This search looked for the pressure that brought the volume per atom of WS2 (P6_3/mmc) to 17.1 Å³, with a tolerance of 0.1 Å³, using PBE+D3(BJ) in VASP 6.6.1. Calculations could be carried out only at 0, 1, 2 and 3 GPa.

The first run, at 0 GPa, gave 17.4 Å³. At this point the result was too high. It is known that pressure lowers the volume per atom. The search therefore moved to 2 GPa, which gave 16.9 Å³. The last two runs, joined by a straight line, pointed to about 1.2 GPa. At 1 GPa, the closest available setting, the result was 17.1 Å³. The result lay close enough to the target of 17.1 Å³, so the search stopped here.